We ask at which biaxial strain in its plane the minimum direct gap of Ga4TeSeS2 (single layer) reaches 1.864 eV, within 0.007 eV, and answer this with calculations using r2SCAN in GPAW. We restrict the runs to 0, +1, +2 and +4 %, and no intermediate settings are computed.

The search starts at 0 %, where the result is 1.895 eV. With the first run at the edge of the range and its value too high, every remaining candidate lies on one side. The search turns to +2 % and obtains 1.860 eV. With this result inside the tolerance, the search concludes. An interpolation between the runs locates exactly 1.864 eV near +1.77 %.